We search 8 films that contain thorium for a density of states near the Fermi level of 0.83 states/eV per atom, allowing 0.03 states/eV per atom. The density of states near the Fermi level of each candidate is computed separately with r2SCAN in VASP 6.6.1. Earlier calculations give the mean nearest-neighbour distance of each candidate:

| candidate | crystal structure | film | mean nearest-neighbour distance (Å) |
|---|---|---|---|
| ThTl3(111) | Cu3Au type | 8.2 Å | 3.279 |
| Th3Y(111) | Cu3Au type | 8.6 Å | 3.494 |
| ThSb2(100) | P4/nmm | 6.5 Å | 3.126 |
| ThAl2(11-20) | P6/mmm | 4.4 Å | 2.787 |
| Th3Na(111) | Cu3Au type | 8.6 Å | 3.450 |
| ThSb(001) | rock salt | 9.4 Å | 3.104 |
| ThS(110) | rock salt | 10.0 Å | 2.830 |
| ThN(001) | rock salt | 12.8 Å | 2.508 |

Among films that contain thorium, a larger mean nearest-neighbour distance has mostly gone with a higher density of states near the Fermi level in earlier results, and the search uses this as a guide.

We begin with ThSb(001), which gives 0.58 states/eV per atom. To raise the value, the next candidate has a larger mean nearest-neighbour distance. This is ThTl3(111) at 3.279 Å, giving 0.83 states/eV per atom. That meets the target of 0.83 states/eV per atom within the tolerance. The search ends here, after two runs.